Searching crystals that contain hafnium for a chosen transverse speed of sound

The target is a transverse speed of sound of 2.782 km/s, within 0.080 km/s, and the candidates are 14 crystals that contain hafnium. Calculations with PET-OMat-S in UPET 0.3.1 are run for one of them at a time. The following table lists the volume per atom for each candidate, taken from earlier calculations.

```
candidate	structure	volume per atom (Å³)
HfPdO3	R-3	12.83
HfMnGa2	Cmmm	16.36
Hf3TaSiGe	Ama2	18.36
KLaHf2O6	Pmm2	14.09
HfWO5	Pmc2_1	17.78
HfCo3	R-3m	12.77
HfW5N6	C2/m	11.11
Zr3HfN4	P-6m2	12.04
HfVN2	R3m	12.89
Cs2HfPCl	P-6m2	39.93
YHf3Mn3Ge6	P6mm	17.84
Hf3SiN4	Pm-3m	11.53
Zr5HfN6	P-6m2	12.08
Zr2HfCN2	P-3m1	12.33
```

For crystals that contain hafnium, earlier results suggest that where the volume per atom is larger, the transverse speed of sound is mostly lower. That points us toward the next candidate. The first candidate is Zr3HfN4, and its transverse speed of sound comes out as 3.999 km/s. Since the value is too high, we pick a candidate with a larger volume per atom. That is Hf3TaSiGe, at 18.36 Å³, which yields 2.829 km/s. This crystal satisfies the requirement, and we can stop after two runs.